This part searches for a value of the share of Te replaced by Se that brings the volume per atom of GeTe (R3m) to 25.003 Å³. Results within 0.200 Å³ count as a match. The method is LDA, and the program is CP2K. We were limited to runs at 0, 25, 50, 75 and 100 %.

The first calculation is at 100 %. The result is 21.328 Å³. The first result, taken at the outermost setting, was under the target. The search can only move one way from there, so 50 % followed, giving 23.984 Å³. A linear estimate from the last two runs puts the target near 31 %. The closest setting I can use is 25 %. The result there is 25.081 Å³. This is within the tolerance. The search is complete.